## The longitudinal speed of sound of crystals of space group Pm that contain boron compared with a target value

Among 8 crystals of space group Pm that contain boron, the question is which has a longitudinal speed of sound of 8.6 km/s, within 0.1 km/s. To answer it, candidates are calculated in turn with PET-OMat-S in UPET.

The table below lists each candidate with its mean atomic mass, which is known in advance.

| candidate | mean atomic mass (u) |
|---|---|
| B4PN3 | 14.5 |
| AlGa2BP2N2 | 33.4 |
| MnCoNi2B4 | 34.3 |
| Fe3CoB4 | 33.7 |
| CoNi3B4 | 34.8 |
| Fe2NiPtB4 | 51.1 |
| Ta3VB4 | 79.6 |
| AlGaB2N4 | 21.8 |

Within crystals of space group Pm that contain boron, the longitudinal speed of sound has mostly been lower where the mean atomic mass is higher, according to earlier results. This rule, limited to crystals of space group Pm that contain boron, steers the choice of candidates. First calculated is Fe2NiPtB4, and the result is 6.2 km/s. The value is too low. A lower mean atomic mass should help, so AlGa2BP2N2 (33.4 u) is next. Its result is 7.6 km/s. A linear estimate from the last two results places the target near a mean atomic mass of 20.8 u. The closest remaining candidate is AlGaB2N4, at 21.8 u. It gives 9.8 km/s. The search stops here without a result. Applied to the results so far, the rule used in this search narrows the mean atomic mass of the wanted crystal to the interval from 21.8 u to 33.4 u. No untried candidate lies in that interval. The closest computed value is 7.6 km/s, which is that of AlGa2BP2N2.